There are 9 candidates, all of them crystals that contain vanadium. We want one with a net spin moment per atom of 0.115 μB, accurate to 0.020 μB. The calculations use PW91, run in VASP 6.6.1.

Earlier calculations provide one number per candidate, the density of states near the Fermi level. The table shows them.

| candidate | structure | DOS within 0.2 eV of the Fermi level (states/eV per atom) |
|---|---|---|
| Li2VF6 | P-31m | 0.7 |
| VOs2Si | Heusler | 0.6 |
| VFe2Si | Heusler | 1.0 |
| VCo2Si | Heusler | 1.1 |
| Na2VZnO4 | P-6m2 | 0.2 |
| ZrHfVO6 | P3m1 | 0.3 |
| VCo2Sn | Heusler | 1.1 |
| VMn2Si | Heusler | 0.7 |
| VSnPbC | P3m1 | 0.8 |

We can use a trend found in earlier results for crystals that contain vanadium. In these crystals, the net spin moment per atom is mostly larger where the density of states near the Fermi level is higher. That guides our choice.

1. The first candidate is Na2VZnO4. Its net spin moment per atom comes out as 0.027 μB.
2. The last result lies below the target. We pick ZrHfVO6, since its density of states near the Fermi level of 0.3 states/eV per atom is higher. Its result is 0.111 μB.

This is within the tolerance. So this crystal is the one we were looking for.